## Selecting one of the sodium-doped crystals by its change in volume per atom

The aim is to find, among 13 sodium-doped crystals, one with a change in volume per atom of −1.0 % ± 0.1 %. Candidates are calculated one by one with PET-OMAD-S in UPET 0.3.1. The following table gives the distance to the site's neighbours of every candidate. The values come from earlier calculations.

```
candidate  crystal structure                      defect  mean distance to neighbours (Å)
BaTi2As2O             P4/mmm  Na-doped, cell of 24 atoms                           3.7707
LiZrAlPd               F-43m  Na-doped, cell of 32 atoms                           2.8010
HfTaNbC3                P3m1  Na-doped, cell of 24 atoms                           2.3439
LaHg               CsCl type  Na-doped, cell of 32 atoms                           3.3045
SrAlAg2Sb               I4mm  Na-doped, cell of 25 atoms                           3.5289
KAu4Sn2               I4/mcm  Na-doped, cell of 28 atoms                           3.3056
K2NbSbO6                Pmm2  Na-doped, cell of 40 atoms                           2.7916
LiH                rock salt  Na-doped, cell of 54 atoms                           2.1381
HfTi4N5                 R-3m  Na-doped, cell of 40 atoms                           2.2481
ZrTi2N3               I4/mmm  Na-doped, cell of 30 atoms                           2.2713
CdSbS2Br                C2/m  Na-doped, cell of 30 atoms                           2.8038
ZrHfV4                 F-43m  Na-doped, cell of 24 atoms                           3.1198
KHF2                  I4/mcm  Na-doped, cell of 32 atoms                           2.5778
```

Among sodium-doped crystals, earlier results link a larger distance to the site's neighbours to a smaller change in volume per atom in most cases. We use this to choose.

First candidate: Na-doped LaHg. Result: −0.7 %.

The result exceeds the target. We move to Na-doped SrAlAg2Sb, with a larger distance to the site's neighbours of 3.5289 Å, and get −0.7 %.

To bring the value down, a crystal with a larger distance to the site's neighbours is chosen. This is Na-doped BaTi2As2O (3.7707 Å), which gives −1.0 %.

This meets the target of −1.0 %. The search ends here.